The biaxial strain in the (010) plane at which Zn2SiGeN4 (Pc) reaches a target strain normal to the plane

For Zn2SiGeN4 (Pc), we search for the biaxial strain in the (010) plane that brings the strain normal to the plane to -0.748 %. A result within 0.200 % counts as a match. The method is PET-MAD-S 1.6, and the program is UPET. Only the following settings are possible for the runs: -3, -1.5, +1.5 and +3 %.

The first result, at -3 %, is 1.991 %. The value so far is too high. We know that a crystal that is stretched in a plane usually gets thinner across it. So the next run used +1.5 %. It gave -0.870 %. This result is within the tolerance. The search took two runs in total. If we interpolate between the runs, the value would be exactly -0.748 % at about +1.31 %.